### Search among crystals that contain lead for a target effective electron mass

This section looks for an effective electron mass of 0.34 mₑ among 9 crystals that contain lead, with a tolerance of 0.02 mₑ. Calculations use PBEsol in GPAW and are done one by one.

The following table gives the band gap of every candidate. The values come from earlier calculations.

| candidate | band gap (eV) |
|---|---|
| Mg2Pb3SeS4 (Imm2) | 0.64 |
| MgPb2Se2S (Immm) | 0.53 |
| CsPbBrCl2 (Pmn2_1) | 2.96 |
| WPbO5 (Pm) | 0.91 |
| MgPbTeSe (R3m) | 0.40 |
| Ti2SnPb3O9 (P4mm) | 1.60 |
| Sr2ZrPbO6 (P4/m) | 1.54 |
| ZrHfPb2O6 (Fm-3m) | 2.33 |
| PbTe (zinc blende) | 0.41 |

The choice is guided by earlier results for crystals that contain lead. In these, the effective electron mass is mostly larger where the band gap is larger.

The first candidate is CsPbBrCl2. Its effective electron mass comes out at 0.76 mₑ. This is too high. A crystal with a smaller band gap is next: Sr2ZrPbO6, with 1.54 eV. It gives 0.33 mₑ. That is within the tolerance, so this crystal is the one sought. The search took two runs.